Calculations with HSE03 in the unnamed code are used to find the share of Ni replaced by Ag at which AlNi (CsCl type) has a volume per atom of 16.54 Å³. A deviation of up to 0.20 Å³ is accepted. Runs can only be done at 0, 25, 50, 87.5 and 100 %.

The first run, at 0 %, gives 11.77 Å³. The first result, from a setting at the edge of the range, falls short of the target. What is left lies on one side of that setting. The run with 50 % follows, and its result is 13.96 Å³.

The last step went the right way but not far enough. The next run, further on at 100 %, gives 16.88 Å³. The results at 50 % and 100 % bracket the target. The next run is at 87.5 %, in between, and gives 16.04 Å³. Among the available settings, none hits the target. The results for 87.5 % and 100 % bracket 16.54 Å³, and these two settings are neighbours. The better of them is 100 %, with 16.88 Å³. By linear interpolation, the target would be reached at roughly 95 %.